**Search over share of Ge replaced by Ga for a given lattice parameter c of SiGe3 (Cm)**

Using UPET with PET-OMAD-S, a series of runs is made to locate the share of Ge replaced by Ga at which the lattice parameter c of SiGe3 (Cm) matches 11.2955 Å to within 0.0050 Å. The available runs are restricted to 0, 3.7, 5.56 and 11.11 %.

The search begins at 3.7 %, where the value is 11.2106 Å. Too low so far. A second run, needed to establish the direction, is made at 0 % and returns 11.2070 Å.

Since the value moved further from the target, the next run goes the other way, to 11.11 %. The result is 11.2972 Å. The target is reached to within tolerance, and the search ends.